Among 13 crystals that contain aluminium, a crystal is sought whose formation energy equals −2.14 eV/atom to within 0.08 eV/atom. Candidates are calculated one after the other with PBE in Quantum ESPRESSO 7.5.

Earlier calculations provide the mean nearest-neighbour distance for each candidate, as given in the following table.

<table>
<tr><th>candidate</th><th>mean nearest-neighbour distance (Å)</th></tr>
<tr><td>AlGaCu2Se4 (P-3m1)</td><td>2.350</td></tr>
<tr><td>BaTiAlBO6 (R3)</td><td>1.721</td></tr>
<tr><td>ScAlAs2 (P-4m2)</td><td>2.540</td></tr>
<tr><td>AlGa3Sb3P (Cm)</td><td>2.536</td></tr>
<tr><td>AlTlH4 (I4/mcm)</td><td>1.913</td></tr>
<tr><td>ScAlCu2O4 (P2/m)</td><td>1.895</td></tr>
<tr><td>AlMo4P2C (P-3m1)</td><td>2.346</td></tr>
<tr><td>YAlInN3 (Imm2)</td><td>2.192</td></tr>
<tr><td>GaAlSb2 (R3m)</td><td>2.690</td></tr>
<tr><td>ZrAlAg2BO6 (R3m)</td><td>1.797</td></tr>
<tr><td>Al3Ni2 (R-3m)</td><td>2.501</td></tr>
<tr><td>AlIn3Sb2P2 (Amm2)</td><td>2.596</td></tr>
<tr><td>AlGa3In2N6 (Pm)</td><td>1.978</td></tr>
</table>

Within crystals that contain aluminium, earlier results show a higher formation energy mostly accompanying a larger mean nearest-neighbour distance, which guides the selection.

The first crystal calculated is AlGaCu2Se4, with the result −0.35 eV/atom. As the value exceeds the target, the next candidate is chosen with a smaller mean nearest-neighbour distance. This is BaTiAlBO6 (1.721 Å), which yields −2.84 eV/atom. A straight line through the last two results puts the target at a mean nearest-neighbour distance of about 1.898 Å. ScAlCu2O4 comes nearest among those left, at 1.895 Å. It gives −2.16 eV/atom. Having reached the target after three runs, the search ends with this crystal.